## Search among crystals of three elements for a target effective hole mass

Here, 11 crystals of three elements are candidates, and the task is to find one whose effective hole mass is 0.494 mₑ, within 0.030 mₑ. Effective hole mass is calculated for each in turn with PBE+D3 in VASP. All calculations start from structures relaxed with PBE+D3(BJ). For the candidates, earlier calculations provide the minimum direct gap listed here.

| candidate | structure | minimum direct gap (eV) |
|---|---|---|
| Al2SeS | P6_3mc | 2.348 |
| SnSeS | P3m1 | 1.245 |
| MgSbSe3 | R-3 | 1.078 |
| In3Se2S | Cm | 0.468 |
| Ga6Se5S | Cm | 0.867 |
| MgZnBr4 | P2/m | 3.402 |
| CdPbTe2 | R3m | 0.879 |
| Sb4Te3S3 | Cm | 0.571 |
| In6Se5S | Cm | 0.377 |
| GaIn3Se4 | P3m1 | 0.350 |
| Ga4SeS3 | P3m1 | 1.327 |

In earlier results for crystals of three elements, crystals with a larger minimum direct gap mostly show a larger effective hole mass, and the candidates are chosen accordingly.

The first candidate is MgZnBr4, with an effective hole mass of 1.138 mₑ. Ga4SeS3 follows, as its minimum direct gap of 1.327 eV is smaller and the last result was too high. The result is 0.346 mₑ. Too low. Next comes Al2SeS, whose minimum direct gap is larger at 2.348 eV, and it gives 0.507 mₑ. Here the result falls within the tolerance, identifying this crystal as the one looked for.